You want to know what biaxial strain in the (100) plane brings the band gap of Bi2TeO6 (Cmce) to 5.835 eV, give or take 0.006 eV. I find out with r2SCAN50 in VASP 6.6.1. The structures come from an earlier relaxation with r2SCAN, not with the method used here. The available runs cover -3, -2, -1 and 0 %, with nothing in between.

Starting at 0 %, I get a value of 5.745 eV. A value below the target came from the very first run, which used an extreme setting. Only the settings on the opposite side are left, and -1 % is tried next, giving 5.796 eV.

Going by a straight line through the last two points, the target lies at about -1.8 %. So I take -2 %, the nearest setting, which gives 5.838 eV. That is within the tolerance, and the search stops here.